A target formation energy among crystals that contain hafnium

The search covers 13 crystals that contain hafnium and seeks a formation energy of -3.4321 eV/atom, within 0.1000 eV/atom. Each step is one PBE calculation in SIESTA 5.4.2.

From earlier calculations, the candidates have the following volumes per atom:

<table>
<tr><th>candidate</th><th>structure</th><th>volume per atom (Å³)</th></tr>
<tr><td>HfTiSi4</td><td>F222</td><td>15.322</td></tr>
<tr><td>Zr4HfO10</td><td>I4/m</td><td>11.190</td></tr>
<tr><td>HfTaV4</td><td>R-3m</td><td>15.839</td></tr>
<tr><td>HfTi3Si4</td><td>Pmmm</td><td>15.518</td></tr>
<tr><td>Hf5NbN6</td><td>P-3m1</td><td>11.646</td></tr>
<tr><td>Hf2GeSn</td><td>R3m</td><td>22.537</td></tr>
<tr><td>SrHfO3</td><td>Imma</td><td>14.028</td></tr>
<tr><td>Zr2HfN4</td><td>I-42d</td><td>15.891</td></tr>
<tr><td>ZrHfCr2W2</td><td>Imm2</td><td>16.842</td></tr>
<tr><td>CaHf2PbO6</td><td>P4/mmm</td><td>14.138</td></tr>
<tr><td>HfWH2O6</td><td>R-3</td><td>9.252</td></tr>
<tr><td>ZrHfN2</td><td>P4/mmm</td><td>12.006</td></tr>
<tr><td>BaHf2PbO6</td><td>Amm2</td><td>14.784</td></tr>
</table>

Since earlier results for crystals that contain hafnium mostly pair a larger volume per atom with a higher formation energy, the search is guided by the volume per atom.

The first candidate is HfTi3Si4. Its formation energy comes out as -0.5057 eV/atom.

Since the value is too high, the next candidate has a smaller volume per atom: Zr4HfO10, with 11.190 Å³. Result: -3.4270 eV/atom.

With this result the target -3.4321 eV/atom is met, and this crystal is the answer.